Si3GeSn2 (I-4m2): setting the lattice parameter a by varying the pressure

A lattice parameter a of 4.157 Å, within 0.003 Å, is targeted for Si3GeSn2 (I-4m2) by varying the pressure. All runs were made in tblite 0.8.0 with GFN1-xTB. Apart from 0, 1, 2 and 3 GPa, no settings are accessible to the runs.

The initial run was done at 3 GPa and yields 4.139 Å.

The value so far is too low. Since pressure usually shortens the lattice parameters, the next run uses 2 GPa, which gives 4.156 Å. That lies within the tolerance, and no further runs were needed.